# Finding the share of P replaced by Sb that gives NaMgP (P6_3mc) a chosen lattice parameter c

At which share of P replaced by Sb does the lattice parameter c of NaMgP (P6_3mc) come to 9.908 Å? The tolerance is 0.030 Å. To answer this, I ran r2SCAN calculations in the unnamed code. We were limited to runs at 0, 25, 50, 75 and 100 %.

At 50 %, the first run gives 9.645 Å. So far the value is too low. A single run cannot show the direction. The next run is at 100 %. It gives 9.909 Å. The result matches 9.908 Å within the tolerance. So the search stops after two runs.